Films with (11-20) faces selected by their surface energy

One by one, 11 films with (11-20) faces are calculated with PET-OMAD-S in UPET, with the goal of finding a surface energy of 2.3 J/m² within 0.1 J/m². Each candidate's mean nearest-neighbour distance is known from earlier calculations. These values are shown below.

| candidate | crystal structure | film | mean nearest-neighbour distance (Å) |
|---|---|---|---|
| AlInP2(11-20) | R3m | 6.0 Å | 2.387 |
| GaAuAsP(11-20) | R3m | 7.8 Å | 2.354 |
| TiTaSi2(11-20) | P-6m2 | 7.3 Å | 2.576 |
| Hg2AsI(11-20) | R3m | 4.4 Å | 2.595 |
| Ti2InC(11-20) | P6_3/mmc | 4.7 Å | 2.255 |
| Si3SnC4(11-20) | P3m1 | 8.0 Å | 1.869 |
| ZrWC2(11-20) | P-6m2 | 6.1 Å | 2.095 |
| AlBAs2(11-20) | R3m | 12.8 Å | 2.158 |
| NaBeAs(11-20) | P6_3/mmc | 9.6 Å | 2.387 |
| AlN(11-20) | wurtzite | 11.0 Å | 1.853 |
| Zn3CdO4(11-20) | P3m1 | 5.0 Å | 1.923 |

Within films with (11-20) faces, earlier results link a larger mean nearest-neighbour distance to a lower surface energy in most cases, which offers a guide for the search.

Starting with AlBAs2(11-20), we obtain a surface energy of 0.6 J/m². As the value is too low, the next candidate should have a smaller mean nearest-neighbour distance. For Si3SnC4(11-20), with 1.869 Å, the calculation gives 2.1 J/m². Being below the target, this result leads us to AlN(11-20), which has a smaller mean nearest-neighbour distance of 1.853 Å. The calculation returns 2.4 J/m². That crystal meets the target within the tolerance, so the search concludes here, having taken three runs.